Share of Ga replaced by Al as a means of setting the volume per atom of Ga3InAs3N (Pmm2)

Calculations with PET-OMAD-S in UPET 0.3.1 are used to locate the share of Ga replaced by Al at which the volume per atom of Ga3InAs3N (Pmm2) reaches 20.617 Å³ to within 0.006 Å³. Runs are limited to 0, 16.7, 50, 83.3 and 100 %, and no intermediate settings are available.

We begin at 100 %, which gives 20.498 Å³.
At the extreme setting used first, the value was too low. Settings on one side are therefore the only ones left, and 83.3 % was tried next. It gave 20.541 Å³.
A linear estimate from the last two results places the target near 54 %. We therefore run at 50 %, the closest available setting, and obtain 20.561 Å³.
The direction was correct, but the step was not large enough, so a run at 0 % follows. It yields 20.617 Å³.
With this, the target of 20.617 Å³ is met within the tolerance, and the search stops here.